Target band gap for GeSeS (single layer): search over biaxial strain in its plane

This search targets a band gap of 0.49 eV, within 0.01 eV, for GeSeS (single layer), varying the biaxial strain in its plane. All runs use r2SCAN in GPAW 26.7.0. Calculations are available only at the following settings: -1.6, -0.8, 0, +0.8 and +1.6 %.

Run 1 is made at 0 % and gives 0.42 eV. Too low so far. The direction cannot be inferred from a single run, so the next run is at +1.6 %, with a result of 0.52 eV. Linear estimation from the last two runs places the target near +1.12 %. The closest available setting, +0.8 %, gives 0.47 eV. The target of 0.49 eV falls between the results for +0.8 % and +1.6 %, which are neighbouring settings. Both results miss it by more than the tolerance. The nearest is +0.8 %, which gives 0.47 eV. On a straight line between the two, the target corresponds to roughly +1.12 %.